## Solving for thickness of a film with (10-10) faces: the minimum direct gap of AlN (wurtzite)

For AlN (wurtzite), we search for the thickness of a film with (10-10) faces at which the minimum direct gap equals 3.019 eV within 0.010 eV. All runs use revTPSS in VASP. All structures were relaxed with r2SCAN before these calculations. The set of possible settings consists of 8.1, 10.8, 13.5 and 16.2 Å and nothing in between.

The first run, at 10.8 Å, gives 2.894 eV.
That is too low, and one run does not show which way to go, so we try 13.5 Å. It gives 2.977 eV.
Still short of the target, we step further to 16.2 Å, which returns 3.025 eV.
That is close enough to the target 3.019 eV, and the search ends. It takes three runs in total.